## Selecting among crystals of two elements by their density

This page records a search among 12 crystals of two elements for a density of 9.73 g/cm³ (tolerance 0.40 g/cm³). Each candidate was calculated individually with BLYP+D3(BJ) as implemented in VASP 6.6.1.

The mean atomic mass is available for all candidates and is tabulated here.

| candidate | mean atomic mass (u) |
|---|---|
| Au2Pb (cubic Laves) | 200.38 |
| CdTe (zinc blende) | 120.00 |
| InAs (rock salt) | 94.87 |
| SnO2 (I4_1/amd) | 50.24 |
| Hf3Au (Cu3Au type) | 183.11 |
| SiC (P6_3mc) | 20.05 |
| CuI (P4/nmm) | 95.22 |
| HgTe (Cmcm) | 164.09 |
| BiTe (rock salt) | 168.29 |
| LuH2 (fluorite) | 59.00 |
| HfO2 (P2_12_12) | 70.16 |
| MgSe (rock salt) | 51.64 |

For crystals of two elements, earlier results indicate that the density is mostly higher where the mean atomic mass is higher. The choice of candidates follows this tendency.

The first candidate is InAs, whose density comes out as 6.77 g/cm³. As the result falls short of the target, the search moves to a higher mean atomic mass. The next candidate, CdTe (120.00 u), yields 5.74 g/cm³. Against the rule of thumb, CdTe takes the result further from the target. This indicates that the mean atomic mass does not account for everything, and the search is continued. The next candidate is Hf3Au, selected for its higher mean atomic mass of 183.11 u, since the previous value was too low. Its result is 15.44 g/cm³. Linear estimate from the last two points: target at a mean atomic mass of about 145.96 u. Closest remaining candidate: HgTe, at 164.09 u. Result: 9.47 g/cm³. This is the crystal that was looked for, and the search concludes after four runs.